Selecting a crystal from crystals with the Heusler structure that contain silver by its minimum optical phonon frequency

This section asks which of 12 crystals with the Heusler structure that contain silver reaches a minimum optical phonon frequency of 89.2 cm⁻¹, to within 3.0 cm⁻¹. Candidates are calculated one by one with PET-OMat-S in UPET 0.3.1. Earlier calculations give the bulk modulus of every candidate. These values are collected in the table below.

| candidate | bulk modulus (GPa) |
|---|---|
| AlCo2Ag | 149.98 |
| MgAlAg2 | 77.87 |
| AlCu2Ag | 118.10 |
| CuAgPd2 | 132.22 |
| Li2AlAg | 42.01 |
| MgScAg2 | 72.84 |
| MgCdAg2 | 68.06 |
| Co2AgSn | 139.78 |
| TbGaAg2 | 75.21 |
| LiAgPd2 | 96.18 |
| TiAl2Ag | 98.04 |
| TiCu2Ag | 128.89 |

Within crystals with the Heusler structure that contain silver, earlier results show a trend. Those whose bulk modulus is higher mostly have a minimum optical phonon frequency that is higher. This trend guides which candidate is taken next.

MgScAg2 is calculated first. The result is 80.2 cm⁻¹. Since the result is too low, MgAlAg2 is chosen next for its higher bulk modulus of 77.87 GPa. It yields 89.7 cm⁻¹. This crystal is therefore the one that was sought.